Goal: find, among 12 crystals that contain tungsten, a crystal whose density of states near the Fermi level is 0.86 states/eV per atom give or take 0.03 states/eV per atom. Method: r2SCAN, code: GPAW 26.7.0, one crystal per run. Earlier calculations give the mean nearest-neighbour distance for each candidate, as listed below.

| candidate | structure | mean nearest-neighbour distance (Å) |
|---|---|---|
| WS3 | ReO3 type | 2.33 |
| WMo | Cmme | 2.74 |
| WB2 | P6_3/mmc | 1.93 |
| WB2 | P6/mmm | 1.96 |
| Ta5W3 | Cmm2 | 2.76 |
| IrWO6 | P4/mmm | 1.88 |
| HfW | CsCl type | 2.88 |
| ReW3 | P4/mmm | 2.73 |
| Cu7W | Fm-3m | 2.60 |
| TiWSiC | R3m | 2.25 |
| ZrTiW2Si4 | Pmm2 | 2.58 |
| WMoSi3Ge | Amm2 | 2.60 |

Earlier results for crystals that contain tungsten show that those with a larger mean nearest-neighbour distance mostly have a higher density of states near the Fermi level. We use this to guide the choice among the candidates.

The first candidate is IrWO6. Its density of states near the Fermi level comes out as 0.38 states/eV per atom. To bring the value up we choose a larger mean nearest-neighbour distance: WS3 has 2.33 Å and gives 0.60 states/eV per atom. The linear estimate says a mean nearest-neighbour distance of about 2.86 Å. We pick HfW, whose mean nearest-neighbour distance of 2.88 Å is the closest available, and obtain 1.53 states/eV per atom. A linear estimate from the last two results points to a mean nearest-neighbour distance of about 2.48 Å. The closest remaining candidate is ZrTiW2Si4, at 2.58 Å. It gives 0.41 states/eV per atom. A straight line through the last two results puts the target at a mean nearest-neighbour distance of about 2.70 Å. Of the candidates left, ReW3 comes nearest (2.73 Å), and it gives 0.60 states/eV per atom. Since we fell short, we look for a larger mean nearest-neighbour distance. Ta5W3, at 2.76 Å, gives 0.85 states/eV per atom. This is close enough to the target of 0.86 states/eV per atom, and the search ends with this crystal after six runs.